Target for Co4Si3Ge (R3): a density of 7.71 g/cm³, within 0.01 g/cm³. I vary the strain along [11-20] under uniaxial stress and calculate each setting with LDA in CP2K. Runs are possible at -1, 0, +1 and +2 % only, so I have to work with those points.

Starting point: 0 %, giving 7.68 g/cm³. Stretching a crystal usually lowers its density. With the current value too low, that points me to -1 %, and the run there gives 7.71 g/cm³. That is within the tolerance, so I stop here after two runs.